There are 10 crystals of three elements to choose from, and the goal is an effective hole mass of 0.42 mₑ within 0.04 mₑ. Candidates are calculated in turn with r2SCAN in VASP 6.6.1.

For each candidate, the minimum direct gap from earlier calculations is as follows.

```
candidate	structure	minimum direct gap (eV)
Cd5HgS6	Cm	1.190
Mg2TeS	P-4m2	2.274
Ag3SI	R3	1.405
ZrCoAs	half-Heusler	2.155
Al2In3Sb5	C2	0.790
Zn6Te5O	P31m	0.440
AlGa4As5	R3m	1.110
Sn4Se3S5	R3m	0.992
Rb2CaH4	I4/mmm	3.778
HfNiSn	half-Heusler	1.390
```

Earlier results for crystals of three elements show that those with a larger minimum direct gap mostly have a larger effective hole mass. That guides the choice of the next candidate. The search begins with AlGa4As5, which gives 0.14 mₑ. The result is below the target, so I moved to a crystal with a larger minimum direct gap, namely Ag3SI at 1.405 eV. It gives 1.19 mₑ. Linearly, the last two results point to a minimum direct gap near 1.189 eV. The next candidate is Cd5HgS6, whose minimum direct gap of 1.190 eV is nearest, and it gives 0.30 mₑ. A straight line through the last two results puts the target at a minimum direct gap of about 1.219 eV. Of the remaining candidates, HfNiSn comes closest with 1.390 eV, and it gives 0.51 mₑ. The closest we got was 0.51 mₑ for HfNiSn. Based on the computed values and the rule the search followed, the minimum direct gap we are looking for should lie between 1.190 eV and 1.390 eV. There is no untried candidate in that range, so the search stops here.